At which strain along the line at right angles to a shortest lattice vector under uniaxial stress does the film height of ZrMo2O8 (single layer) reach 7.077 Å, within 0.004 Å? Calculations with MACE-MPA-0 in MACE answer this. Calculations can only be carried out at the following settings: 0, +0.8, +1.6 and +3.2 %.

The first run, at 0 %, gives 7.094 Å.

Next comes +1.6 %, which gives 7.054 Å. It is chosen because the first run, made at the extreme setting, gave a value that was too high, so only settings on the opposite side are left to try.

A straight line through the last two runs reaches the target at about +0.68 %. The nearest available setting is +0.8 %, which gives 7.074 Å.

Since this value lies within the tolerance, no further run is needed.